# Finding a crystal with a set maximum zone-centre phonon frequency without LO shift among crystals of space group Imm2

Which of these 12 crystals of space group Imm2 has a maximum zone-centre phonon frequency without LO shift of 920 cm⁻¹, within 20 cm⁻¹? To answer that, the candidates were calculated one at a time with SevenNet-0 in SevenNet.

Before starting, we already had the mean atomic mass for all candidates, given in the following table.

\begin{tabular}{lr}
\hline
candidate & mean atomic mass (u) \\
\hline
ZrHf2CN2 & 81.4 \\
AlGa4As5 & 68.0 \\
Ti2Mo2CN & 52.3 \\
SnPb2Te2Se & 144.5 \\
Si4Ge3Sn3 & 68.6 \\
BaTiAl2O6 & 33.5 \\
AlGaInP3 & 50.7 \\
Si7C3 & 23.3 \\
Ti4WCN4 & 44.3 \\
Mg4Cd3O7 & 39.0 \\
SrHfTi2O6 & 45.8 \\
NbAlO4 & 30.6 \\
\hline
\end{tabular}

The choice is guided by earlier results for crystals of space group Imm2: in those, a higher mean atomic mass mostly came with a lower maximum zone-centre phonon frequency without LO shift.

For the first run I took Ti4WCN4, and the result is 540 cm⁻¹. The value is too low. Going to a lower mean atomic mass leads to NbAlO4 at 30.6 u, which gives 930 cm⁻¹. This is close enough to the target of 920 cm⁻¹, so the search ends here, after two runs.